## Which of the crystals that contain thallium has the wanted mean nearest-neighbour distance

The target was a mean nearest-neighbour distance of 2.73 Å, within 0.03 Å. The candidates were 12 crystals that contain thallium. I calculated one at a time, with SevenNet-0 in SevenNet.

The table lists the mean atomic mass of each candidate. These values were known beforehand.

```
candidate            mean atomic mass (u)
TlCu2BSe4 (I-4)                     82.27
Ca2TaTlO6 (P4/mmm)                  56.15
NaZn2TlF6 (Pmm2)                    47.21
LuTlSe2 (R-3m)                     134.32
TlCu2Se2 (I4/mmm)                   97.88
InTlBi2F8 (Cm)                      74.10
YTlAgAuO4 (P-6m2)                   82.77
AlGaTlSb3 (Imm2)                   111.06
TlBiF4 (P-42_1m)                    81.56
KTl2Bi (Heusler)                   164.21
Tl2Ag2AsCl (Pmn2_1)                122.48
In3TlAs4 (P3m1)                    106.07
```

I chose by mean atomic mass. In earlier results for crystals that contain thallium, crystals with a higher mean atomic mass mostly have a larger mean nearest-neighbour distance. The first candidate was InTlBi2F8. Its mean nearest-neighbour distance came out at 2.33 Å. That falls short. A crystal with a higher mean atomic mass should help, so I ran In3TlAs4, whose mean atomic mass is 106.07 u. It gave 2.68 Å. From the last two results, a linear estimate suggests a mean atomic mass of about 110.64 u. So I ran AlGaTlSb3, whose mean atomic mass of 111.06 u is closest. That gave 2.74 Å. That matches 2.73 Å within the tolerance. This is the one. It took three runs.